Finding the shear strain between [110] and [001] that gives BaSrHf2O6 (P4/mmm) a chosen band gap

The question here is at which shear strain between [110] and [001] the band gap of BaSrHf2O6 (P4/mmm) comes to 4.18 eV, to within 0.01 eV. Calculations with r2SCAN in GPAW are used to find it. We are restricted here to a fixed set of settings, namely 0, +1.5, +3 and +4.5 %.

The first run, at +3 %, gives 4.10 eV. That lies below the target. To see which direction helps, we add a run at 0 %, and obtain 4.24 eV. Fitting a straight line to the last two points, we expect the target at roughly +1.3 %. The closest available choice, +1.5 %, yields 4.18 eV. This value is close enough to the target, so the search is finished.

To close, the runs are set out below in the sequence in which they were done.

| strain (%) | band gap (eV) |
|---|---|
| 3 | 4.10 |
| 0 | 4.24 |
| 1.5 | 4.18 |